A target electron affinity among films with (110) faces

This search covers 8 films with (110) faces. The target is an electron affinity of 3.5 eV, within 0.1 eV. HSEsol calculations in VASP are run for one candidate at a time. All calculations start from structures that PBEsol had already relaxed.

Earlier calculations give the band gap for every candidate. The following table lists them.

```
candidate	crystal structure	film	band gap (eV)
In2AsP(110)	–	9 Å, P at the surface	1.54
GaN(110)	–	8 Å, Ga at the surface	0.19
HgTe(110)	zinc blende	14.0 Å	0.82
CsKSe(110)	half-Heusler	14.2 Å	2.43
SiO2(110)	I-42d	8.8 Å	5.38
AlSb(110)	zinc blende	10.9 Å	1.06
MgZn2O3(110)	–	9 Å, Mg at the surface	2.33
PbSe(110)	rock salt	8.6 Å	1.59
```

Within films with (110) faces, the band gaps and electron affinities from earlier results mostly move in opposite directions. A larger band gap thus points to a smaller electron affinity. This guides which candidate is tried next.

Candidate one is GaN(110). Its calculated electron affinity is 4.9 eV. Too high, so we move to a larger band gap. The candidate is MgZn2O3(110), at 2.33 eV. The calculation yields 3.1 eV. A straight line through the last two results puts the target at a band gap of about 1.85 eV. Of the crystals left, PbSe(110) comes nearest with 1.59 eV, and it gives 3.5 eV. The tolerance is met by this crystal. The search took three runs in total.